At what pressure does the volume per atom of Pt2SiGe (P4/mmm) reach 14.97 Å³, to within 0.04 Å³? We answer this with calculations using PBE in GPAW 26.7.0. Calculations can only be run at the following settings: 0, 2, 4 and 8 GPa.

A first run at 0 GPa yields 15.85 Å³. The value so far is too high. Since pressure lowers the volume per atom, the next setting should be 2 GPa, which gives 15.61 Å³. A linear estimate from the last two runs puts the target at about 7.3 GPa. The nearest setting we can use is 8 GPa, giving 14.98 Å³. This result is close enough to the target, so no further runs are needed.